The mean nearest-neighbour distance of NaCrO2 (R-3m) was calculated with VASP at the PBEsol level for several values of the strain along [1-100] under uniaxial stress, until a value of 2.0848 Å was reached within 0.0010 Å. The available settings are restricted to -3, -2, -1 and 0 %.

The first calculation, performed at 0 %, yielded 2.0933 Å.

The value obtained so far was too high. Since stretching a crystal usually moves its atoms apart, the search moved to -1 %, which gave 2.0844 Å.

This is within the tolerance, and the search was therefore ended.

Exactly 2.0848 Å would be reached at approximately -0.96 %, as estimated by interpolation between the runs.